We want the biaxial strain in the (100) plane at which Ti4NiP (P4/mcc) has a mean nearest-neighbour distance of 2.5164 Å. A deviation of up to 0.0010 Å is acceptable. The calculations use PBEsol in Quantum ESPRESSO 7.5. Only the settings -1.5, -0.75, 0, +0.75 and +1.5 % are open to us.

The first run, at 0 %, gives 2.5120 Å.

So far the value is too low. We know that stretching a crystal usually moves its atoms apart. The search therefore moves to +0.75 %. The result is 2.5157 Å.

That result is close enough to the target of 2.5164 Å. The search stops here.